**How to pick, from crystals that contain indium, a crystal with a chosen band gap**

The task is to pick, from 11 crystals that contain indium, the one whose band gap is 0.50 eV within 0.07 eV. We work through the candidates one by one, using RPBE in SIESTA 5.4.2. The structures used here were relaxed beforehand with PBE, another method. Here is the mean atomic mass of each candidate, known before the search begins.

\begin{tabular}{lrr}
\hline
candidate & structure & mean atomic mass (u) \\
\hline
InN & wurtzite & 64.41 \\
In2Cu2O5 & P6\_3/mmc & 48.53 \\
ScIn3O6 & R3 & 48.54 \\
Al2In4As3P3 & P3m1 & 69.24 \\
In2Co & I4/mmm & 96.19 \\
BaSrIn4Sb4 & P-3m1 & 117.13 \\
Y3InN4 & R-3m & 54.70 \\
Ga3InN4 & P3m1 & 47.50 \\
In5AsP4 & Imm2 & 77.29 \\
Mg2In2O5 & P6\_3/mmc & 39.80 \\
YAl2Ga4InN8 & Cm & 40.54 \\
\hline
\end{tabular}

Earlier results for crystals that contain indium show that those with a higher mean atomic mass mostly have a smaller band gap. We can use this to guide our choice.

To begin, we take BaSrIn4Sb4, which gives 0.00 eV. We are below the target, so we go to In2Co, whose mean atomic mass of 96.19 u is lower. This gives 0.00 eV. The result is below the target. Following the rule of thumb, we move to a lower mean atomic mass and choose Al2In4As3P3 (69.24 u), which gives 0.62 eV. If the mean atomic mass and the result were linked by a straight line, the target would sit at about 74.46 u. We choose In5AsP4, whose mean atomic mass of 77.29 u is closest, and get 0.47 eV. This is within the tolerance of the target, so this crystal is the one we were looking for.